At which biaxial strain in the (100) plane does MgZn2O3 (I-4m2) have an isotopically pure lattice thermal conductivity at 300 K of 38.3 W/(m K)? A deviation of up to 0.2 W/(m K) is accepted. The search uses PET-MAD-S 1.6 calculations run in UPET 0.3.1. Only the settings -1, 0, +1 and +2 % are available for runs.

The first run is made at 0 %. It gives 39.7 W/(m K). This value is too high. One run does not show which way to go. A second run is therefore made at +2 %. It gives 35.7 W/(m K). Drawing a straight line through the last two runs puts the target at about +0.7 %. The run is made at +1 %, as close as possible. It gives 38.2 W/(m K). This value is within the tolerance around the target of 38.3 W/(m K). The search is complete after three runs.